Problem: at which strain along [1-100] under uniaxial stress does the uniaxial stress of SiGe (wurtzite) reach -2.1 GPa, within 0.3 GPa? We answer this with calculations using PET-MAD-S 1.6 in UPET 0.3.1. The allowed settings are -2, -1, +1 and +2 %, and no others.

We begin at +2 %. The result is 2.5 GPa. Physics helps here: more stretching needs more tensile stress. The current value is too high. So we move to +1 %. Its result is 1.2 GPa. The linear estimate is -1.5 %. Of the available settings, -2 % is nearest. It yields -2.7 GPa. The results at -2 % and +1 % bracket the target. The next run is at -1 %, between the two. This gives -1.4 GPa. No available setting meets the tolerance. The target -2.1 GPa falls between the results for -2 % and -1 %, which are neighbours. We report -2 % as the closest, giving -2.7 GPa. Linear interpolation puts the target near -1.5 %.